The question here is what strain along [001] under uniaxial stress brings the uniaxial stress of Zr3Hf3N4 (C2/m) to 7.72 GPa, within 0.80 GPa. Runs with PET-OMAD-S in UPET 0.3.1 are used to find it. Within this data set, results can only be looked up at -3, -1.5, +1.5 and +3 %.

The first setting tried is -1.5 %, and the result is -4.13 GPa.

So far the value is too low. It is known that more stretching needs more tensile stress. This points to +1.5 % as the next setting, and the run there gives 4.20 GPa.

The last two runs define a straight line that meets the target at about +2.8 %. The nearest setting available is +3 %, where the calculation gives 8.17 GPa.

This is within the tolerance, and the search ends after three runs.